This section seeks the share of Sn replaced by Si that brings the lattice parameter c of MgSnN2 (R3m) to 16.1259 Å, within 0.0500 Å. The calculations are done with r2SCAN in the unnamed plane-wave code. Only the settings 0, 25, 50, 75 and 100 % were available for the runs.

A first run is made at 100 % and gives 15.8623 Å. Because the opening run already used the outermost setting and came out too low, the search could move in one direction only. The next run used 50 %, with the result 16.3564 Å.

According to a linear estimate from the last two runs, the target lies near 73 %. The closest available setting, 75 %, gives 16.1326 Å. The tolerance is satisfied at this point, which concludes the search.